Matching a target minimum direct gap within a set of crystals of two elements

Our question is which of 14 crystals of two elements has a minimum direct gap of 1.843 eV, allowing a tolerance of 0.100 eV. We calculate the minimum direct gap with r2SCANh in VASP, one candidate after another. The structures used here were not relaxed with the same method but had been relaxed beforehand with PBEsol. To guide the search, we use the mean atomic mass, which is already known for every candidate and is listed in the following table.

```
candidate,mean atomic mass (u)
SiO2 (P4_12_12),20.03
TiO2 (P4_2/nmc),26.62
Si2Ge (P3m1),42.93
AlAs (wurtzite),50.95
SnO2 (P3_221),50.24
Li3Sb (Fm-3m),35.65
ZnTe (P6_3mc),96.49
TiO2 (P6_422),26.62
GaAs (wurtzite),72.32
BaS (rock salt),84.70
CdF2 (rutile),50.14
ZnSe (zinc blende),72.18
CdTe (wurtzite),120.00
InAs (wurtzite),94.87
```

Earlier results for crystals of two elements show that those with a higher mean atomic mass mostly have a smaller minimum direct gap, and we can use this to guide our choice.

To get started, we calculate Li3Sb and obtain 3.549 eV.

To bring the value down toward the target, we pick a crystal with a higher mean atomic mass, namely ZnSe with 72.18 u. It yields 2.580 eV.

Estimate by straight line: mean atomic mass ≈ 99.96 u. Next ZnTe (96.49 u): 2.531 eV.

Since the result is too high, the next candidate should have a higher mean atomic mass. CdTe, at 120.00 u, gives 1.844 eV.

So this is the crystal we were looking for, with a result close enough to 1.843 eV. The search took four runs.